# Dependence of the formation energy of Li3SbS3 (R-3) on share of S replaced by Se

A target formation energy of −0.8790 eV/atom for Li3SbS3 (R-3), within 0.0040 eV/atom, is approached by varying the share of S replaced by Se, with each run computed using PET-OMat-S in UPET 0.3.1. Calculations were restricted to 0, 16.7, 50, 83.3 and 100 %.

An initial run at 100 % yields −0.8677 eV/atom. The value from the first run at an extreme setting was found to be too high, which left settings on one side only. 50 % was taken next and gave −0.8988 eV/atom. A straight line through the last two runs reaches the target at about 82 %. The nearest available setting, 83.3 %, gives −0.8775 eV/atom. The target of −0.8790 eV/atom is thus met within the tolerance, and no further runs were required.